The task is to find the biaxial strain in the (0001) plane at which NbMo3SeS7 (P3m1) has a volume per atom of 17.56 Å³, to within 0.03 Å³. The calculations use PBE+D3(BJ) in GPAW 26.7.0. Calculations are available only at the following settings: -1, -0.5, 0, +0.5 and +1 %.

Run one is made at 0 %. It gives 17.85 Å³.

The value so far is too high. Since stretching a crystal usually gives it more volume, the next setting to try is -1 %, which gives 17.56 Å³. Since this lies within the tolerance, the search is finished.